**Finding the pressure that gives CoRh (P4/mmm) the volume per atom we want**

We want to find the pressure at which CoRh (P4/mmm) has a volume per atom of 12.42 Å³, give or take 0.03 Å³. To get there, we run PBE in VASP. Keep in mind that the choices are 0, 3, 6 and 12 GPa. We can't do a run at any other setting.

Starting at 0 GPa, we get 12.58 Å³. The value so far is too high, and we know that pressure lowers the volume per atom. That points us to 3 GPa, which gives 12.42 Å³. That lands inside the tolerance around the target of 12.42 Å³, so we stop.